At which pressure does the density of BaSrZr2O6 (Imm2) reach 6.2 g/cm³, within 0.1 g/cm³? I ran PBEsol calculations in VASP 6.6.1 to find out. For this check, the available settings are 0, 4, 8 and 16 GPa, so the answer has to come from one of those.

Run 1 at 0 GPa comes out at 5.9 g/cm³. Pressure raises the density. Given that the value is too low, 8 GPa is the sensible next setting, and it gives 6.2 g/cm³. This one is inside the tolerance, and the search ends with two runs.